Target density for LiAuSb (P4/nmm) through adjustment of the biaxial strain in the (100) plane

The question here is at which biaxial strain in the (100) plane the density of LiAuSb (P4/nmm) reaches 8.156 g/cm³, within 0.020 g/cm³. We answer it with r2SCAN calculations in VASP 6.6.1. Only the settings -3, -2, -1 and 0 % can be computed, and the search is restricted to these values.

Our starting point is -2 %, which gives 8.263 g/cm³. The result so far is too high, and stretching a crystal usually lowers its density. On that basis the search continues with 0 %, which returns 8.054 g/cm³. Drawing a straight line through the last two results, we expect the target at about -1.0 %. The nearest setting we can use is -1 %, and it gives 8.155 g/cm³. With this result inside the tolerance, the search is complete. It took three runs in total.